Calculations with PBEsol, carried out in the unnamed plane-wave code, are used to find the share of As replaced by Sb that brings the mean nearest-neighbour distance of In2AsP (P3m1) to 2.6148 Å, within 0.0030 Å. Runs exist for 0, 33.3, 66.7 and 100 % only.

The search begins at 33.3 %, with a result of 2.5886 Å. The result falls short of the target. To find the direction, a second run follows at 66.7 % and yields 2.6050 Å. On a straight line through the previous two results the target falls at about 87 %. Running at 100 %, the nearest setting, gives 2.6208 Å. The target of 2.6148 Å lies between the results for the neighbouring settings 66.7 % and 100 %, but neither result is within the tolerance. The closest is 100 %, with 2.6208 Å. A straight line between the two results reaches the target at about 87 %.